This section concerns the share of Pd replaced by Pt needed for the volume per atom of Cs2Pd3Se4 (Fmmm) to reach 29.82 Å³, within a tolerance of 0.01 Å³. I ran r2SCAN calculations in GPAW 26.7.0 at successive settings. Calculations can be carried out only at the following settings: 0, 33.3, 66.7 and 100 %.

The initial calculation at 0 % resulted in 29.54 Å³. My first run, at an end of the range of settings, fell short of the target. With every remaining setting on one side of it, I continued with 33.3 % and obtained 29.62 Å³. The value moved toward the target without reaching it. I therefore continued to 100 % and obtained 29.82 Å³. This lies within the tolerance around the target of 29.82 Å³, so I ended the search after three runs.